Goal: a bulk modulus of 70.94 GPa, within 9.00 GPa, among 12 crystals that contain carbon. Method: PET-OMAD-S in UPET, applied to one candidate after another. Previous calculations already give one property for each candidate. That property is the formation energy. The table shows it.

```
candidate,formation energy (eV/atom)
Cs2PtC2 (P-3m1),-0.049
ZrTa3Al2C2 (P3m1),-0.622
Ti3Mo3C5 (Cm),-0.610
Si2SnC3 (Cmc2_1),0.099
Ti2W2CN (Imm2),-0.680
Hf4CN3 (Pm-3m),-1.756
GeSn2Pb4C (P-4m2),0.657
TiRuMo2CN (Imm2),-0.367
HfTaNb2C4 (I-4m2),-0.764
Sr6TeCN2 (P4/mmm),-0.424
GePb2C (P3m1),1.033
TaWCN (Cm),-0.702
```

For crystals that contain carbon, formation energy and bulk modulus tend to move in opposite directions. A higher formation energy mostly means a lower bulk modulus. This trend steers the search.

We calculate TiRuMo2CN first. Its bulk modulus is 231.90 GPa. The last result is too high. So the next candidate has a higher formation energy: GeSn2Pb4C, at 0.657 eV/atom. It gives 42.30 GPa. We are below the target. We pick a crystal with a lower formation energy. That is Si2SnC3, with 0.099 eV/atom, and it gives 183.96 GPa. The search ends here without a match. From the results so far and the rule that guided the search, the wanted crystal should have a formation energy between 0.099 eV/atom and 0.657 eV/atom. None of the untried candidates has a formation energy in that range. The closest result was that of GeSn2Pb4C, at 42.30 GPa.